# Finding the right pressure for a chosen band gap in BaCaSeO (P4/mmm)

We look for the pressure that gives BaCaSeO (P4/mmm) a band gap of 1.513 eV, within 0.006 eV. Each run is a PBE calculation in Quantum ESPRESSO. Runs were possible at a fixed set of settings only. These were 0, 1.5, 3 and 4.5 GPa.

We start at 4.5 GPa. The result is 1.387 eV. The search began at an extreme setting. The result came out too low. Only settings on one side can raise it, so 1.5 GPa is next. The new value is 1.471 eV. A linear estimate puts the target at roughly 0.0 GPa. We try 0 GPa, the nearest setting, and get 1.511 eV. That is within the tolerance, and the search ends.